To find where the mean nearest-neighbour distance of KH (rock salt) equals 2.85 Å within 0.02 Å, we vary the share of K replaced by Cs and calculate each setting with PBEsol in VASP. We compute this quantity only at 0, 25, 50, 75 and 100 %.

A first calculation at 100 % gives 3.13 Å. The search starts at one end of the range, where the value turns out too high. The remaining settings all lie on one side, and the run with 75 % returns 3.07 Å. This moves toward the target without reaching it. A further step to 50 % gives 3.00 Å. Moving further, to 25 %, gives 2.92 Å, as the previous step went the right way but stopped short of the target. The straight line through the two most recent points crosses the target at roughly 3 %. Running at 0 %, as close as the settings allow, gives 2.80 Å. Neither 0 % nor 25 % yields a result within the tolerance, although the target of 2.85 Å lies between them. We report 0 % as the closest, with 2.80 Å, and a straight line through both results meets the target at about 10 %.